Which of 12 films that contain germanium has a work function of 3.99 eV (tolerance 0.04 eV)? Candidates are evaluated sequentially with r2SCAN in the unnamed code.

For each candidate, the mean nearest-neighbour distance is available from earlier calculations and is given in the table below.

| candidate | crystal structure | film | mean nearest-neighbour distance (Å) |
|---|---|---|---|
| NiRuGe2(001) | P2_1 | 14.2 Å | 2.3877 |
| NiPtSiGe(001) | P2_1 | 14.1 Å | 2.3396 |
| ZrTiSi3Ge(100) | C2 | 8.7 Å | 2.5176 |
| Cu2GeTe3(010) | Imm2 | 6.3 Å | 2.5149 |
| Mg2Ge(311) | antifluorite | 9.6 Å | 2.6321 |
| Ni8PtSi2Ge(010) | – | 10 Å, Pt at the surface | 2.3087 |
| CoNiSiGe(001) | – | 9 Å, Co at the surface | 2.3093 |
| Si6GeC(11-20) | R3m | 7.4 Å | 2.1623 |
| ZrFe6Ge4(0001) | R-3m | 13.1 Å | 2.5447 |
| Hf2Ti2Si6GeSn(100) | – | 9 Å, Sn at the surface | 2.5618 |
| Si2GeSnC2(100) | Imm2 | 4.7 Å | 1.9983 |
| TaAlGe(0001) | – | 9 Å, Al at the surface | 2.6357 |

Candidates are ordered using a trend found earlier for films that contain germanium, in which a larger mean nearest-neighbour distance mostly goes with a smaller work function.

1. The first candidate, Hf2Ti2Si6GeSn(100), gives a work function of 4.10 eV.
2. Since the result is too high, the next candidate has a larger mean nearest-neighbour distance. Mg2Ge(311), with 2.6321 Å, gives 4.02 eV.

This is the crystal that was sought, and the search ends.